We want to find the strain along [001] under uniaxial stress at which Sr2ZrO4 (I4/mmm) has a volume per atom of 15.01 Å³, with a tolerance of 0.01 Å³. To do this, we run PET-OMAD-S calculations in UPET at several settings. The calculations can only be run at the following settings: -2.4, -1.6, -0.8 and 0 %.

Our first calculation is at 0 %. The result is 15.20 Å³. The result so far is too high. Since stretching a crystal usually gives it more volume, the next setting should lie on the side that corrects this, so we ran −0.8 %, which gave 15.13 Å³. From a linear estimate based on the last two runs, about −2.17 % should reach the target. The closest setting available is −2.4 %, giving 15.01 Å³. The value is within the tolerance, which completes the search after three runs.